# Dependence of the density of PbSb2O6 (P-31m) on the pressure and choice of a working point

Target: a density of 7.01 g/cm³ for PbSb2O6 (P-31m), within 0.02 g/cm³, reached by adjusting the pressure. Method: SevenNet-l3i5, in SevenNet. We can perform runs at 0, 1.5, 3, 4.5 and 6 GPa, but at no other settings.

We begin at 0 GPa, which yields 6.60 g/cm³. Because pressure raises the density, a result that is too low tells us which side to search next. The protocol takes 3 GPa and obtains 6.83 g/cm³. The last two runs, joined by a straight line, point to roughly 5.3 GPa. The closest setting that can be used is 6 GPa, and it yields 7.05 g/cm³. The target lies between the results at 3 GPa and 6 GPa, so the next run is at 4.5 GPa, between the two. It gives 6.94 g/cm³. The search ends without a match. Between 4.5 GPa and 6 GPa there is no further setting, and the target of 7.01 g/cm³ lies between their results. Neither is close enough. The nearer result belongs to 6 GPa, namely 7.05 g/cm³. Interpolating linearly, the target would be reached at about 5.5 GPa.